For ZrHfTi2O8 (C222), the biaxial strain in the (001) plane is sought at which its mean nearest-neighbour distance comes to 1.9850 Å, within 0.0008 Å, by means of PBEsol calculations performed with the unnamed code. Calculations are available only at -1.5, -0.75, 0, +0.75 and +1.5 %, so the answer can be given only in terms of these settings.

The search begins at 0 %, where the calculation yields 1.9774 Å. It is established that stretching a crystal usually moves its atoms apart. As the value found up to this point is too low, the search continued at +0.75 %, where the calculation gave 1.9813 Å. From a straight line through the last two results, the target should be reached at about +1.46 %, and the run at the nearest available setting, +1.5 %, yields 1.9854 Å. The result is thus within the tolerance, which concludes the search after three runs.